The task is to set the strain along [010] under uniaxial stress so that the minimum direct gap of Al2AsP (Pmn2_1) is 2.321 eV, give or take 0.010 eV. We use G0W0@HSE06 calculations in VASP 6.6.1. The crystal structures were relaxed with PBEsol before these calculations. Only the following settings are possible for the runs: -2.4, -1.2, 0, +1.2 and +2.4 %.

The first result, at 0 %, is 2.483 eV. The value is too high. With only one run, we do not know which direction helps. We try −2.4 % next and get 2.324 eV. So the target of 2.321 eV is met within the tolerance. It took two runs.